## Finding the pressure that gives Ba2Sc4ZrHfO12 (Pm) a target lattice parameter a

For Ba2Sc4ZrHfO12 (Pm), we look for the pressure at which the lattice parameter a comes to 5.37 Å within 0.01 Å. All runs use PBEsol and are done in VASP. Runs can be done at 0, 4, 8 and 16 GPa, but not at any setting in between or beyond.

The search begins at 0 GPa, with a result of 5.40 Å. So far the value is too high. Since pressure usually shortens the lattice parameters, the next setting to try is 4 GPa, which gives 5.36 Å. The run at 4 GPa gives 5.36 Å, which meets the target, so we stop after two runs. For exactly 5.37 Å, interpolation between the runs gives a setting of about 3.00 GPa.